Screening films that contain silicon by work function

The target is a work function of 4.70 eV, with a tolerance of 0.03 eV, among 10 films that contain silicon. Each candidate is calculated separately with PBE in VASP.

The mean nearest-neighbour distance of each candidate is already known from earlier calculations:

```
candidate         crystal structure                     film  mean nearest-neighbour distance (Å)
WSiC2(11-20)                 P6_3mc                    4.7 Å                               1.8815
Co2NiSi6(100)                I4/mmm                    3.8 Å                               2.2967
LaSi(100)                      Cmcm                    6.9 Å                               2.7557
Ni4PtSi5(001)                     –  11 Å, Pt at the surface                               2.3652
NiSi(001)                         –   8 Å, Si at the surface                               2.2828
SiC3(11-20)                     R3m                    8.5 Å                               1.5901
AlNi3Si2(100)                     –   8 Å, Al at the surface                               2.3035
TiNiSi2(100)                 Pmn2_1                    7.6 Å                               2.4028
TiTa2Si4Ge2(001)               C222                   20.1 Å                               2.5953
VNiSi(110)             half-Heusler                    7.8 Å                               2.3203
```

Earlier results for films that contain silicon show that those with a larger mean nearest-neighbour distance mostly have a smaller work function. That guides the choice of the next candidate. I started with TiTa2Si4Ge2(001) and got a work function of 4.18 eV. Too low. The next candidate is Co2NiSi6(100), whose mean nearest-neighbour distance is smaller at 2.2967 Å, and it gives 4.71 eV. That result is within the tolerance of the target, so this is the crystal the search was after.